### Crystals of space group Fmm2 screened by maximum atomic spin moment

Task: among 8 crystals of space group Fmm2, find one whose maximum atomic spin moment is 1.767 μB, within 0.200 μB. The maximum atomic spin moment comes from PBEsol calculations in the unnamed plane-wave code, done one at a time. Previous calculations provide the volume per atom for all candidates:

```json
[
  {"candidate": "LuVCd", "volume per atom (Å³)": 20.353},
  {"candidate": "La3Eu3Ga2O10", "volume per atom (Å³)": 14.062},
  {"candidate": "GaFe2AgTe4", "volume per atom (Å³)": 27.624},
  {"candidate": "Fe4Co6NiPt", "volume per atom (Å³)": 11.154},
  {"candidate": "LuVIn", "volume per atom (Å³)": 20.601},
  {"candidate": "La3Gd3Ga2O10", "volume per atom (Å³)": 14.559},
  {"candidate": "MnFeCo2B2", "volume per atom (Å³)": 8.501},
  {"candidate": "FeCu2SnS4", "volume per atom (Å³)": 18.984}
]
```

For crystals of space group Fmm2, earlier results show that the maximum atomic spin moment is mostly larger where the volume per atom is larger. This helps in choosing which candidate to try.

The first calculation, for La3Gd3Ga2O10, gives 6.756 μB. The value lies above the target, so the next candidate needs a smaller volume per atom. MnFeCo2B2, with 8.501 Å³, gives 1.444 μB. A straight line through the last two results reaches the target at a volume per atom near 8.869 Å³. Next is Fe4Co6NiPt, closest at 11.154 Å³, which gives 2.568 μB. No match was found. Judging by the results so far and the rule behind the search, the volume per atom of the wanted crystal should lie between 8.501 Å³ and 11.154 Å³. No candidate left to try has a volume per atom in that interval. The closest was MnFeCo2B2, at 1.444 μB.